Calculations with revTPSS in VASP are used to find the biaxial strain in the (001) plane at which InSb (zinc blende) has a density of 5.57 g/cm³. A deviation of up to 0.01 g/cm³ is accepted. A run can be set up at -1.5, 0, +1.5 and +3 %, but not at any other setting.

The first setting is 0 %, and it gives 5.60 g/cm³. So far the result is too high. It is known that stretching a crystal usually lowers its density. This points to +3 % as the next setting, which gives 5.47 g/cm³.

The target lies between the results at 0 % and +3 %, so the next run is at +1.5 %, between them. It gives 5.53 g/cm³. Both 0 % and +1.5 % fall outside the tolerance, although the target of 5.57 g/cm³ lies between their results. They are neighbours, so no setting remains between them. The nearest result is that of 0 %, 5.60 g/cm³. A straight line through the two results meets the target near +0.6 %.

The runs above are gathered in one table, in the order of calculation.

| strain (%) | density (g/cm³) |
|---|---|
| 0 | 5.60 |
| 3 | 5.47 |
| 1.5 | 5.53 |